We seek the pressure at which the lattice parameter a of AlGa2N3 (P3m1) equals 3.17 Å to within 0.01 Å. The calculations use PET-OMat-S as implemented in UPET. Runs are limited to 0, 3, 6, 9 and 12 GPa, and no intermediate settings are available.

Starting at 0 GPa, we obtain 3.19 Å.

Physically, pressure usually shortens the lattice parameters. As the value so far is too high, the next run was made with 3 GPa, which yields 3.17 Å. The deviation from the target is now within the tolerance. In all, two runs were made.